## Picking out a crystal of wanted band gap from crystals of space group P-43m that contain tellurium

Which of 9 crystals of space group P-43m that contain tellurium has a band gap of 1.03 eV, within 0.08 eV? We calculate the band gap one candidate at a time with PBE in VASP 6.6.1.

Earlier calculations give the volume per atom of each candidate, listed below.

| candidate | volume per atom (Å³) |
|---|---|
| Be4Te3S | 20.5 |
| Mg3ZnTe4 | 33.2 |
| Cd3Te5 | 39.0 |
| Bi4Te3 | 39.2 |
| Mg3BeTe4 | 31.3 |
| Zn3CdTe4 | 31.1 |
| Mg3CdTe4 | 34.9 |
| MnBe3Te4 | 24.9 |
| MgCd3Te4 | 35.8 |

Guiding the search is a trend seen earlier in crystals of space group P-43m that contain tellurium, whose members with a larger volume per atom mostly show a smaller band gap.

First up is Mg3ZnTe4: 1.79 eV.

With the result too high, we turn to Cd3Te5, which has a larger volume per atom (39.0 Å³). Result: 0.00 eV.

A linear estimate based on the last two results gives a volume per atom of about 35.7 Å³. Of the remaining crystals, MgCd3Te4 is closest at 35.8 Å³, and its result is 1.01 eV.

This crystal is the one sought, so the search ends after three runs.